The target is a density of 3.24 g/cm³ for AlN (wurtzite), within 0.01 g/cm³. I varied the biaxial strain in the (0001) plane and calculated each setting with MACE-MPA-0 in MACE 0.3.16. Any run would have to use one of -2, -1, 0, +1 and +2 %.

At 0 %, the first result is 3.19 g/cm³. Right now the value is too low. Since stretching a crystal usually lowers its density, I moved to −1 %. The value there is 3.23 g/cm³. That result meets the target within the tolerance. No further runs are needed.